At which pressure does the mean nearest-neighbour distance of Sr2TaAlO6 (P4/mmm) come to 2.0886 Å, within 0.0020 Å? We run MACE-MPA-0 calculations in MACE to find out. At present the workflow accepts just the settings 0, 2, 4, 6 and 8 GPa.

We start at 0 GPa and get 2.1069 Å. The result so far is too high. Since pressure usually brings the atoms closer together, the search moves to 4 GPa, which gives 2.0875 Å. This lies within the tolerance, and the search closes after two runs.